For Mn3Fe4Co (C2/m) we search for the strain along [100] under uniaxial stress that gives a density of 8.52 g/cm³ within 0.01 g/cm³. Each run is a PBEsol calculation in Quantum ESPRESSO. Only -2, -1, 0 and +1 % are available as settings for a run.

Our first setting is 0 %. It gives 8.56 g/cm³. The current result is too high. It helps to recall that stretching a crystal usually lowers its density. Following that, we moved to +1 %, with a result of 8.52 g/cm³. That is close enough to 8.52 g/cm³ to count, so the search ends after two runs.